# Locating a wanted ionisation energy among films that contain antimony

This section searches 15 films that contain antimony for one whose ionisation energy is 7.4 eV, within 0.1 eV. Each candidate is calculated in turn with HSE03 in VASP. The crystal structures had been relaxed with PBEsol before these calculations.

The table below collects the band gap of the candidates, as found in earlier calculations.

```
candidate         crystal structure                    film  band gap (eV)
Al2GaSb2As(100)                Imm2                   4.2 Å            2.0
YbMg2Sb2(0001)                P-3m1                   7.4 Å            1.9
CoSbO4(110)                    Imma                   8.4 Å            2.7
Ti2Rh2SbAs(110)                   –  8 Å, Sb at the surface            0.3
AlGa3Sb4(010)                    Cm                  10.8 Å            0.9
In3SbAsP(11-20)                P3m1                   4.4 Å            1.9
Al4Sb3As(010)                    Cm                  10.7 Å            0.9
In2SbP(110)                       –  8 Å, Sb at the surface            0.9
GaInSb2(11-20)                 P3m1                   4.5 Å            1.7
In3Sb2P(010)                   Imm2                  13.4 Å            0.9
AlGaInBiSb4(100)                I-4                   6.4 Å            1.0
ZnSnSb2(110)                  I-42d                   8.9 Å            0.4
In3SbAs2(11-20)                P3m1                   8.8 Å            1.2
In2SbAs(110)                      –  9 Å, Sb at the surface            1.1
Al6SbAs2P3(100)                  C2                  12.0 Å            1.3
```

In earlier results for films that contain antimony, a higher ionisation energy is mostly found together with a larger band gap. This helps in picking the next candidate.

1. AlGa3Sb4(010) is calculated first. Its ionisation energy is 4.9 eV.
2. This is below the target, and CoSbO4(110) is chosen next for its larger band gap of 2.7 eV. It yields 7.4 eV.

The search ends here, as this crystal is the one that was looked for.